Among 12 crystals that contain indium, we look for a band gap of 0.339 eV, give or take 0.020 eV. The candidates are calculated one after another using PBEsol+D3 in GPAW 26.7.0. We took structures that had already been relaxed with r2SCAN+D3(BJ).

The table below gives the known mean atomic mass of each candidate.

```
candidate,structure,mean atomic mass (u)
InB5P3N3,Amm2,25.32
In4Te2SeS,Cm,103.19
In8Se5S3,P3m1,88.10
GaInSe2,R3m,85.62
InSe,P6_3/mmc,96.90
In4Se3S,P-6m2,91.03
InSe,P-6m2,96.90
InS,P-6m2,73.44
GaIn3Se4,Pm,91.26
Ga7InSe7S,P3m1,74.23
In2TeSe,P-6m2,109.05
GaIn3Te2SeS,P3m1,97.55
```

Among crystals that contain indium, a higher mean atomic mass has mostly gone with a smaller band gap in earlier results, which helps us decide what to try. For InS, the first candidate, we obtain 0.715 eV. Too high. We move to In4Te2SeS, whose mean atomic mass is higher at 103.19 u, and get 0.211 eV. We need to go up, so we try a lower mean atomic mass: In4Se3S at 91.03 u, which gives 0.402 eV. Since the result is above the target, we pick a crystal with a higher mean atomic mass, namely GaIn3Te2SeS (97.55 u). It gives 0.188 eV. The last two results, joined by a straight line, call for a mean atomic mass of about 92.95 u. We take GaIn3Se4, the nearest remaining match at 91.26 u, and get 0.324 eV. This crystal is the one we were looking for, and the search stops here.